### Matching a wanted ionisation energy within a set of films that contain oxygen

Using LDA in Quantum ESPRESSO, we calculate the ionisation energy of 13 films that contain oxygen one by one until a value of 7.259 eV, within 0.070 eV, turns up.

The table below lists the mean nearest-neighbour distance for each candidate, taken from earlier calculations.

| candidate | crystal structure | film | mean nearest-neighbour distance (Å) |
|---|---|---|---|
| GaInO3(10-10) | P6_3/mmc | 11.4 Å | 1.952 |
| ZrTiO4(100) | P2_1 | 4.8 Å | 1.897 |
| ZrO2(010) | P2_1/c | 7.8 Å | 2.004 |
| Al2O3(100) | C2/m | 5.7 Å | 1.777 |
| LiNbO3(0001) | R-3 | 4.6 Å | 1.889 |
| CaHfO2F2(11-20) | R3m | 7.3 Å | 2.052 |
| SiGeO4(100) | Pmn2_1 | 4.1 Å | 1.678 |
| MgGaInO4(11-20) | R3m | 5.0 Å | 1.925 |
| Si4SeO7(110) | – | 12 Å, Se at the surface | 1.646 |
| ZnO(100) | P4_2/mnm | 11.1 Å | 1.880 |
| CdSnO3(0001) | R-3 | 4.9 Å | 2.062 |
| TiO2(001) | – | 9 Å, O at the surface | 1.795 |
| Hf3Sn2O10(100) | – | 9 Å, Sn at the surface | 2.068 |

For films that contain oxygen, earlier results show that the ionisation energy is mostly lower where the mean nearest-neighbour distance is larger. We let this guide the search.

First up is Hf3Sn2O10(100), which gives 5.726 eV. The result is below the target, which points to a crystal with a smaller mean nearest-neighbour distance. For ZnO(100), with a mean nearest-neighbour distance of 1.880 Å, the value obtained is 5.949 eV. Because the result is too low, SiGeO4(100) is calculated next. Its mean nearest-neighbour distance of 1.678 Å is smaller, and it yields 7.494 eV. That result is too high, so a crystal with a larger mean nearest-neighbour distance comes next: Al2O3(100), whose mean nearest-neighbour distance is 1.777 Å. It gives 7.287 eV. The result is close enough to 7.259 eV, so we have found the crystal we were after.